Our target is a band gap of 1.02 eV, within 0.07 eV, among 11 crystals that contain antimony. Candidates are calculated one at a time with MS2 in GPAW 26.7.0. We used structures that had previously been relaxed with PBE.

The mean atomic mass of each candidate is already available, as the following table shows.

| candidate | mean atomic mass (u) |
|---|---|
| GeBiSbTe4 (I-4m2) | 130.5 |
| Al7Sb2As2P3 (P1) | 48.2 |
| PbSbAsO6 (P312) | 55.5 |
| AlGa5SbAs5 (Pm) | 72.7 |
| Na4TaSbAs4 (I222) | 69.4 |
| Nb2SbPS2 (Cm) | 67.1 |
| Na2SbH2I (Pm) | 49.4 |
| Ga3In3SbP5 (Pm) | 69.2 |
| GaIn2Sb2As (P3m1) | 103.0 |
| Na2LiSbI6 (P4/m) | 93.6 |
| Al4Sb2AsP (Pm) | 57.2 |

Earlier results for crystals that contain antimony show that those with a higher mean atomic mass mostly have a smaller band gap, and we use this to guide the choice among them. We begin with AlGa5SbAs5, whose band gap comes out at 0.29 eV. The value lies below the target, so we move to Al7Sb2As2P3, whose lower mean atomic mass of 48.2 u should help. It gives 1.65 eV. A straight line through the last two results puts the target at a mean atomic mass of about 59.5 u. Of the candidates left, Al4Sb2AsP comes nearest, with 57.2 u, and it gives 1.04 eV. We find 1.04 eV for Al4Sb2AsP, which is within tolerance, so the search stops after three runs.